The question here is which of the 10 crystals of space group Imm2 that contain selenium comes to a band gap of 0.9 eV, to within 0.1 eV. Calculations are done one candidate at a time, with r2SCAN in GPAW. The calculations use structures previously relaxed with a different method, PBEsol. Known values of mean atomic mass for all candidates:

<table>
<tr><th>candidate</th><th>mean atomic mass (u)</th></tr>
<tr><td>Zn5TeSeS3</td><td>63.0</td></tr>
<tr><td>Sc2GeTe2Se2</td><td>82.2</td></tr>
<tr><td>MnCd2Te2Se</td><td>102.3</td></tr>
<tr><td>ZnCd2Se3</td><td>87.9</td></tr>
<tr><td>Zn5Te2Se3</td><td>81.9</td></tr>
<tr><td>Zn3TeSeS</td><td>72.5</td></tr>
<tr><td>Mg3TeSeS</td><td>51.9</td></tr>
<tr><td>Hg2SnTeSe2</td><td>134.2</td></tr>
<tr><td>MnZnCdSe3</td><td>78.3</td></tr>
<tr><td>SnPb2TeSe2</td><td>136.4</td></tr>
</table>

Among crystals of space group Imm2 that contain selenium, a higher mean atomic mass has mostly gone with a smaller band gap in earlier results. The search used this as a guide.

First candidate: Hg2SnTeSe2, 0.0 eV.

To bring the value up, a candidate with a lower mean atomic mass is needed. MnCd2Te2Se, whose mean atomic mass is 102.3 u, gives 0.9 eV.

This crystal is therefore the one sought, and the search ends here.